The aim is to find the share of Ag replaced by Cu at which AgBr (zinc blende) has a mean nearest-neighbour distance of 2.51 Å, to within 0.01 Å. Calculations were carried out with PBEsol in VASP. Runs can be carried out at 0, 25, 50, 75 and 100 % and at no other settings.

A first calculation at 50 % gives a value of 2.48 Å.

The value is too low. To establish which way to move, a further run is made at 25 %, with the result 2.51 Å. This result is close enough to the target, within the stated tolerance, and the search ends at this point.